The aim is to find the biaxial strain in the (0001) plane at which the density of GaInAs2 (R3m) reaches 5.183 g/cm³, within 0.020 g/cm³. This is determined by calculations with PBE in CP2K. Only the settings -2, -1, 0, +1 and +2 % can be used for the runs.

The first run, at +1 %, gave 5.096 g/cm³. Because stretching a crystal usually lowers its density, a result that is too low indicates on which side the next setting lies. 0 % was therefore run, giving 5.176 g/cm³. With this result inside the tolerance, the search was concluded after two runs.